Target: a lattice parameter c of 25.477 Å for SrSnS3 (R3m), within 0.030 Å. Setting varied: pressure. Method: PBE in Quantum ESPRESSO 7.5. Only the settings 0, 1, 2 and 3 GPa can be used here, so any value in between has to be judged from these runs.

Starting at 3 GPa, we obtain 25.128 Å. The current value is too low, and pressure usually shortens the lattice parameters. This points to 2 GPa as the next setting. The run gives 25.292 Å.

Drawing a straight line through the last two results, the target falls at about 0.9 GPa. The nearest setting we can use is 1 GPa. It gives 25.480 Å. That result is close enough to the target, and the search ends.